Finding the right strain along [0001] under uniaxial stress for a target volume per atom of MnGaPtOs (R3m)

At what strain along [0001] under uniaxial stress is the volume per atom of MnGaPtOs (R3m) equal to 14.42 Å³, within 0.02 Å³? We settle this with PBE calculations in VASP 6.6.1. Only the settings 0, +1.5, +3 and +4.5 % can actually be computed here.

Our first calculation is at 0 %, and it gives 14.32 Å³.

We are too low at the moment. Recall that stretching a crystal usually gives it more volume. Following that, we try +1.5 % next, which gives 14.42 Å³.

That meets the target, so we stop after two runs.